We look for an effective hole mass of 0.365 mₑ, to within 0.040 mₑ, among 15 crystals of three elements, calculating the candidates one by one with r2SCAN in VASP 6.6.1. Earlier calculations provide the band gap of every candidate. We collect them in the following table.

| candidate | structure | band gap (eV) |
|---|---|---|
| LiAsSe2 | C2/m | 0.49 |
| TaIrGe | half-Heusler | 1.19 |
| ScAlO3 | R-3c | 4.46 |
| Ge2N2O | Imm2 | 3.09 |
| ZnCd2S3 | I-4m2 | 1.76 |
| LiBrO3 | R3m | 4.18 |
| Si2GeN4 | Imma | 2.46 |
| BaAg2O2 | I4_1/amd | 2.16 |
| Cu7AgO4 | P2/m | 0.71 |
| Si3GeO8 | P3 | 5.45 |
| BaPbO2 | P4/mmm | 0.94 |
| Na2AgI3 | P-3m1 | 3.12 |
| CsInS2 | R-3m | 2.43 |
| CaAg2S2 | P-3m1 | 1.26 |
| HfPbO3 | Amm2 | 3.12 |

Earlier results for crystals of three elements show that those with a larger band gap mostly have a larger effective hole mass, and we use this to guide the choice. BaAg2O2 goes first, with an effective hole mass of 0.664 mₑ. Too high, so we move to a smaller band gap and try TaIrGe (1.19 eV). Its result is 0.641 mₑ. To bring the result down, we choose LiAsSe2, whose band gap is smaller at 0.49 eV. The calculation gives 0.353 mₑ. This is the crystal we were looking for, and the search ends here.